## Adjustment of biaxial strain in the (0001) plane for a prescribed mean nearest-neighbour distance of AlN (wurtzite)

Sought: the biaxial strain in the (0001) plane that gives AlN (wurtzite) a mean nearest-neighbour distance of 1.8918 Å, within 0.0010 Å. All runs were made with PET-OMAD-S in UPET 0.3.1. No settings other than 0, +1.5, +3 and +4.5 % were considered in the calculations.

The first run, at +1.5 %, gives 1.9083 Å. The next run used 0 %, which gave 1.8918 Å. This setting was chosen on the side indicated by physics, since stretching a crystal usually moves its atoms apart and the preceding value was too high. The deviation from the target is within the tolerance. The search was therefore closed.